Which biaxial strain in the (001) plane gives MgGeN2 (Pna2_1) a minimum direct gap of 3.64 eV, within 0.01 eV? To find out, we ran r2SCAN+rVV10 calculations in VASP at several settings. The crystal structures used here had been relaxed beforehand with LDA. We were able to run the calculations at -3, -2, -1 and 0 %, and at no other settings.

The first run, at 0 %, gives 3.49 eV. With the first run at the extreme setting and its value too low, there is no room to move outward. The search proceeds with −2 % and obtains 3.68 eV.

Since the results at −2 % and 0 % bracket the target, we try −1 %, which lies in between, and obtain 3.64 eV. The result is close enough to the target of 3.64 eV, and the search stops after three runs.